Among 13 aluminium-doped crystals, one with a substitution energy of -0.54 eV, within 0.10 eV, is sought. Calculations use r2SCAN in the unnamed code, one candidate per run. The change in volume per atom of each candidate is known from earlier calculations and is listed below.

| candidate | crystal structure | defect | change in volume (%) |
|---|---|---|---|
| SiGe4SnN8 | I-4 | Al-doped, cell of 28 atoms | 0.248 |
| TiPt3 | Cu3Au type | Al-doped, cell of 32 atoms | -0.080 |
| CoNi3Si4 | Pm | Al-doped, cell of 32 atoms | 0.454 |
| Si5Sn | P-3m1 | Al-doped, cell of 36 atoms | 0.277 |
| GeSn2C | Cm | Al-doped, cell of 36 atoms | -1.602 |
| GaInO3 | P6_3/mmc | Al-doped, cell of 40 atoms | -2.274 |
| Th8Cd3Cu | P422 | Al-doped, cell of 24 atoms | -0.675 |
| MgGeP2 | Pna2_1 | Al-doped, cell of 32 atoms | 0.135 |
| Ga3InSb2As2 | P3m1 | Al-doped, +1.6% biaxial strain in the (0001) plane, cell of 32 atoms | -0.030 |
| InGaZnO4 | R3m | Al-doped, cell of 49 atoms | 0.091 |
| Pb2SeS | P4/mmm | Al-doped, cell of 32 atoms | 0.221 |
| In4CdP4S | R3m | Al-doped, cell of 40 atoms | -1.186 |
| Si3Ge2SnN8 | Pm | Al-doped, cell of 42 atoms | 1.252 |

For aluminium-doped crystals, earlier results link a larger change in volume per atom to a higher substitution energy in most cases. This trend guides which candidate comes next. Starting with Al-doped Ga3InSb2As2, the calculated substitution energy is -0.28 eV. Al-doped Th8Cd3Cu follows, chosen for its smaller change in volume per atom of -0.675 %. Result: -0.58 eV. That meets the target within the tolerance. This crystal is the one sought, and the search ends here.